Calculations with revPBE in SIESTA 5.4.2 are used to search 8 crystals of space group P3m1 for one with an elastic constant C12 of 108 GPa, within 2 GPa. Only one candidate is calculated at a time.

The volume per atom of each candidate is known from earlier calculations and is listed in the table below.

```
candidate  volume per atom (Å³)
YAlN2                      14.7
Al3P2N                     17.5
MgCd3Te4                   37.5
GaInSb2                    34.6
MgCd3Se4                   30.5
ZnSiN2                     11.0
Pb2SeS                     30.4
Al3As2P                    23.1
```

Earlier results for crystals of space group P3m1 show a tendency for a larger volume per atom to go with a lower elastic constant C12, and this tendency guides the search.

MgCd3Se4 is calculated first. The result is 34 GPa. The value lies below the target. A candidate with a smaller volume per atom is therefore needed, and ZnSiN2, with 11.0 Å³, is calculated, giving 109 GPa. The crystal sought has thus been found, after two runs.